**Screening crystals that contain tellurium for a target formation energy**

Using SevenNet 0.13.0 with SevenNet-0, we calculate the formation energy of 10 crystals that contain tellurium, one at a time, until one reaches -0.303 eV/atom within 0.040 eV/atom. The mean atomic mass is already known for each candidate and is listed below.

| candidate | structure | mean atomic mass (u) |
|---|---|---|
| Mg6TeSeS4 | P3m1 | 40.1 |
| CaTe2 | Pa-3 | 98.4 |
| MgZn2Te3 | P3m1 | 89.6 |
| LiY3TeSeS3 | P-6 | 64.0 |
| Cd2SnTe2Se | Imm2 | 113.0 |
| Sn3TeSe2 | P-3m1 | 106.9 |
| Hg3Pb3Te5S | Pmmm | 157.8 |
| Cd2TeS | Cm | 96.1 |
| Mg7HgTe8 | Pm | 87.0 |
| Zn2TeS | Cm | 72.6 |

Since earlier results for crystals that contain tellurium mostly pair a higher mean atomic mass with a higher formation energy, we choose candidates accordingly.

Starting with Mg7HgTe8, we obtain a formation energy of -0.809 eV/atom. Since the value falls short, we try Cd2SnTe2Se, whose mean atomic mass is higher at 113.0 u. It gives -0.373 eV/atom. The result is below the target. Next is Hg3Pb3Te5S, with a higher mean atomic mass of 157.8 u, giving -0.179 eV/atom. The search ends without a hit. Going by the results so far and the rule we followed, the mean atomic mass of the wanted crystal should lie between 113.0 u and 157.8 u. None of the untried candidates meets this. For reference, the nearest result was -0.373 eV/atom, for Cd2SnTe2Se.